Among 8 crystals of space group P-3m1 that contain sulfur, we look for one with a density of 5.287 g/cm³ within 0.100 g/cm³, calculating the density with PBEsol in VASP for one candidate at a time. The table below lists the known mean atomic mass of every candidate.

```
candidate  mean atomic mass (u)
Gd2SO2                       76
WMo2S9                       55
Ba2NbSiS6                    59
AlInCu2S4                    50
CaMg2S3                      31
GePb2S3                      97
Sn3Se2S                      91
LiFeS2                       32
```

Earlier results establish a rule that holds for crystals of space group P-3m1 that contain sulfur: the mean atomic mass and the density mostly rise together. This rule steers the search.

We begin with AlInCu2S4, which gives 4.062 g/cm³. We continue with Gd2SO2, whose mean atomic mass is higher at 76 u, because the last result is too low. This yields 7.540 g/cm³. A straight line through the last two results puts the target at a mean atomic mass of about 59 u. Of the remaining candidates, Ba2NbSiS6 comes closest, with 59 u, and gives 4.505 g/cm³. None of the untried candidates has a mean atomic mass between 59 u and 76 u, the range in which the results so far and the search rule place the wanted crystal. The search therefore ends after three runs without finding it. The closest value belongs to Ba2NbSiS6, at 4.505 g/cm³.